Identifying crystals of space group R3m that contain selenium with a target density

Among 11 crystals of space group R3m that contain selenium, we seek one with a density of 7.2 g/cm³ to within 0.1 g/cm³, calculating the density with vdW-DF-C09 in SIESTA for one candidate at a time.

Known values of the mean atomic mass for all candidates are summarised as follows.

| candidate | mean atomic mass (u) |
|---|---|
| CoCuSeO | 54 |
| GeBi2Te3Se | 136 |
| ZnCdSe2 | 84 |
| InSbTeSe2 | 104 |
| MoSe2 | 85 |
| Zn5SeS4 | 53 |
| MgHgSe2 | 96 |
| WSeS | 98 |
| Zn2SeS | 60 |
| Sb2Te2Se | 116 |
| SnPb4TeSe4 | 139 |

Among crystals of space group R3m that contain selenium, previous calculations show that a higher mean atomic mass generally accompanies a higher density. The selection is informed by this correlation. The initial calculation, for Zn5SeS4, returns a density of 4.4 g/cm³. As this falls short of the target, a crystal with a higher mean atomic mass is chosen next: Sb2Te2Se, with 116 u, which gives 6.3 g/cm³. The result is below the target, so GeBi2Te3Se, with a higher mean atomic mass of 136 u, is calculated next and gives 7.3 g/cm³. The result agrees with 7.2 g/cm³ within the tolerance, so this crystal is the one sought.